Effective electron mass of crystals that contain indium: search for a set value

Task: among 8 crystals that contain indium, find one with an effective electron mass of 0.290 mₑ (tolerance 0.008 mₑ). Method: PBEsol, in VASP 6.6.1, one candidate per run.

The band gap of each candidate is known from earlier calculations:

| candidate | structure | band gap (eV) |
|---|---|---|
| ZnAlInO4 | R3m | 1.78 |
| YIn3N4 | C2/m | 0.59 |
| ZnIn2Se4 | I-4 | 0.92 |
| ScGaIn2O6 | P-3m1 | 1.73 |
| ScInAg2S4 | P222_1 | 1.21 |
| Al3InAs4 | R3m | 0.92 |
| ScInO3 | R3 | 3.00 |
| ScIn3B2N6 | Cm | 0.51 |

The choice is guided by earlier results for crystals that contain indium, in which those with a larger band gap mostly also have a larger effective electron mass.

First, ScIn3B2N6. Result: 0.193 mₑ. Below the target, so the choice moves to a larger band gap. ScInAg2S4 (1.21 eV) gives 0.290 mₑ. The result matches the target 0.290 mₑ, so this is the crystal looked for. The search stops after two runs.